Out of 12 crystals that contain gallium, which one has a transverse speed of sound of 2.885 km/s, within 0.100 km/s? We calculate transverse speed of sound one candidate at a time with PBEsol in VASP 6.6.1. Let's start from what we have: the mean nearest-neighbour distance of every candidate, known from earlier calculations.

```
candidate   structure  mean nearest-neighbour distance (Å)
Li2Ga2TeS3         C2                                2.357
ScGaBi2O6         R-3                                2.083
GaIn3Sb4         Pmm2                                2.739
AlGa2SbAs2      I-4m2                                2.501
Y3GaN4          P-4m2                                2.162
Ga4Sb3P         P-43m                                2.503
ScGa2BiO6          R3                                2.002
Al2GaBN4        I-42m                                1.722
Ga2In3P5         Imm2                                2.415
ScAl3Ga2N6       C2/m                                2.036
GaTlAsP          Pmm2                                2.466
ScGaO3            R3c                                1.960
```

In crystals that contain gallium, the trend from earlier results is that the transverse speed of sound is mostly lower where the mean nearest-neighbour distance is larger. We'll let that guide the choice.

We start with GaIn3Sb4, and its transverse speed of sound comes out at 1.956 km/s.

Too low. Next is Ga4Sb3P, whose mean nearest-neighbour distance is smaller at 2.503 Å, and it gives 2.527 km/s.

The linear estimate from the last two results says mean nearest-neighbour distance should be about 2.355 Å. We take Li2Ga2TeS3, with 2.357 Å, the closest left, and get 2.305 km/s.

So Li2Ga2TeS3 took us further from the target, even though mean nearest-neighbour distance said otherwise. Mean nearest-neighbour distance is only a rough guide, and the search continues. Since the result is below the target, we pick Y3GaN4 with its smaller mean nearest-neighbour distance of 2.162 Å. That gives 2.462 km/s.

This is too low. A crystal with a smaller mean nearest-neighbour distance is next. This is ScGaBi2O6, with a mean nearest-neighbour distance of 2.083 Å. It gives 2.833 km/s.

So this is the crystal we were looking for.